**Density of GaInSeS (P-6m2) as a function of biaxial strain in the (0001) plane**

The target is a density of 4.97 g/cm³ for GaInSeS (P-6m2), within 0.01 g/cm³. To find the biaxial strain in the (0001) plane that gives it, runs with PBE+D3(BJ) in SIESTA 5.4.2 were made. For this search, the permitted settings are -2, -1, 0, +1 and +2 % and no others.

Starting at 0 %, the calculation yields 4.83 g/cm³.
It is known that stretching a crystal usually lowers its density. As the current value is too low, the next setting is −2 %, and it gives 4.97 g/cm³.
This lies within the tolerance, and the search ends here.